## Searching crystals that contain gallium for a target Fermi velocity

Which of 15 crystals that contain gallium has a Fermi velocity of 8.715 ×10⁵ m/s, within 0.200 ×10⁵ m/s? The Fermi velocity is calculated with PBE+D3(BJ) in VASP 6.6.1, one candidate at a time.

From previous calculations, the mean nearest-neighbour distances of the candidates are:

```
candidate        mean nearest-neighbour distance (Å)
GaCuS2 (P4/mmm)                               2.4625
GaAgSeO (Pmm2)                                2.2053
GaSbAs2 (P3m1)                                2.5382
GaAuSeS (Pmm2)                                2.5478
GaS (rock salt)                               2.6011
GaAuSeS (Cm)                                  2.4118
GaSbAsN (R3m)                                 2.3062
SrGaCu2 (R-3m)                                2.6111
SrGaAg2 (R-3m)                                2.8284
GaHgO2 (P4mm)                                 2.0696
GaAuSe2 (P3m1)                                2.6076
VGaGe2 (R3m)                                  2.7013
Ga3Au (Fm-3m)                                 2.8435
Ga2BiSb (P4mm)                                2.8744
GaAgO2 (P4/mmm)                               2.0772
```

The choice is guided by a trend seen earlier for crystals that contain gallium. Those with a larger mean nearest-neighbour distance mostly show a higher Fermi velocity. For Ga3Au, the first candidate, the result is 11.064 ×10⁵ m/s. Since the value lies above the target, we take GaS, whose mean nearest-neighbour distance is smaller at 2.6011 Å. Its result is 8.739 ×10⁵ m/s. Since this lies within the tolerance, the search ends with this crystal.